## Data on MoTe2 (P6_3/mmc): biaxial strain in the (0001) plane and the resulting volume per atom

Runs with LDA in CP2K are used to find the biaxial strain in the (0001) plane at which MoTe2 (P6_3/mmc) has a volume per atom of 25.1 Å³, to within 0.1 Å³. Calculations are available only at the following settings: -2, -1, 0, +1 and +2 %.

The first run, at 0 %, gives 24.8 Å³. As the result to date is too low, and because stretching a crystal usually gives it more volume, the search moves to +2 %. This gives 25.5 Å³. A straight line through the last two runs reaches the target at about +0.9 %. The nearest available setting is +1 %, which gives 25.1 Å³. This is within the tolerance, and the search ends after three runs.

For reference, the runs described above are tabulated here in the order in which they were performed.

| strain (%) | volume per atom (Å³) |
|---|---|
| 0 | 24.8 |
| 2 | 25.5 |
| 1 | 25.1 |